## On the choice of pressure for a specified lattice parameter a in LaLuRu6Si4 (P6/mmm)

We determine the pressure for which the lattice parameter a of LaLuRu6Si4 (P6/mmm) comes to 5.538 Å, within 0.003 Å, by a sequence of calculations with PBE in SIESTA. At settings other than 0, 1.5, 3 and 4.5 GPa, no runs could be done.

The search begins at 0 GPa, where the result is 5.590 Å. The current result is too high, and pressure usually shortens the lattice parameters. This fixes the side on which the next setting is chosen. At 1.5 GPa the calculation gives 5.572 Å. A linear estimate from the last two results places the target near 4.3 GPa. The run is made at 4.5 GPa, the closest available setting, and yields 5.537 Å. This result is close enough to the target of 5.538 Å, so the search stops here, after three runs in total.